Using PBEsol in VASP 6.6.1, we determined the pressure required for the maximum zone-centre phonon frequency without LO shift of CaCuO2 (P4/mmm) to equal 711.9 cm⁻¹ within 5.0 cm⁻¹. Runs are available at 0, 5, 10 and 20 GPa and at no other settings.

We began at 0 GPa, which yielded 603.3 cm⁻¹. The result at the limiting setting was too low, which left a single direction open for the search. The value obtained with 5 GPa was 635.1 cm⁻¹. From a linear estimate through the last two runs, the target should be reached at roughly 17.1 GPa. At 20 GPa, the closest accessible setting, the value was 709.5 cm⁻¹. With this value inside the tolerance, the search was concluded.